Which of the films that contain selenium has the wanted ionisation energy

Task: among 8 films that contain selenium, find one with an ionisation energy of 5.56 eV, within 0.04 eV. The ionisation energy is calculated one candidate at a time with BEEF-vdW in VASP. The crystal structures were relaxed beforehand with HSE06. The band gap of every candidate is known from earlier calculations and listed below.

| candidate | crystal structure | film | band gap (eV) |
|---|---|---|---|
| SnPb4TeSe4(010) | R3m | 8.7 Å | 0.943 |
| Ba2HfSe4(100) | I4/mmm | 12.8 Å | 0.778 |
| Mg2Cd3Te3Se2(010) | Cm | 6.7 Å | 1.833 |
| InHgPSe(11-20) | R3m | 10.5 Å | 0.804 |
| Pb2TeSe(010) | C2/m | 11.1 Å | 0.292 |
| Sr5TeSe4(001) | I4/m | 6.3 Å | 2.420 |
| SrAlGaSe4(101) | P4/nbm | 12.0 Å | 1.946 |
| Zn4CdTe4Se(100) | Imm2 | 6.4 Å | 1.671 |

The choice rests on earlier results for films that contain selenium. There, the ionisation energy is mostly higher where the band gap is larger.

A first run on SnPb4TeSe4(010) returns an ionisation energy of 4.73 eV. Below target, so SrAlGaSe4(101) is chosen for its larger band gap of 1.946 eV. It yields 5.98 eV. The last two points suggest, on a straight line, a band gap of about 1.609 eV. With 1.671 eV, Zn4CdTe4Se(100) is the closest remaining choice, giving 5.57 eV. This is the crystal that was looked for.